For HfSnO4 (Cmmm), we search for the strain along [100] under uniaxial stress at which the minimum direct gap equals 2.98 eV within 0.02 eV. All runs use r2SCAN in GPAW 26.7.0. The structures come from a prior relaxation with PBEsol. Only -2.4, -1.2, 0, +1.2 and +2.4 % are available as settings for the runs.

The first run, at 0 %, gives 3.07 eV. Since the value is too high and the direction unknown, we add a run at -2.4 %. It returns 3.23 eV. Through the last two results, a straight line hits the target near +1.3 %. At +1.2 %, the nearest setting we can use, we get 2.99 eV. That is close enough to the target 2.98 eV, and the search ends. It takes three runs in total.